### The strain along [111] under uniaxial stress at which Si5Sn3 (P-43m) reaches the wanted mean nearest-neighbour distance

For Si5Sn3 (P-43m), we want a mean nearest-neighbour distance of 2.465 Å (within 0.001 Å) and ask which strain along [111] under uniaxial stress gives it. Calculations with GFN1-xTB in tblite were used to find out. The runs were limited to -2.4, -1.2, 0 and +1.2 %, so no other settings were available to us.

At −2.4 %, the result is 2.458 Å. Our current value is too low. From physics we expect that stretching a crystal usually moves its atoms apart. Following that, we chose −1.2 %, and it gave 2.465 Å. This meets the target of 2.465 Å within the tolerance, which ends the search.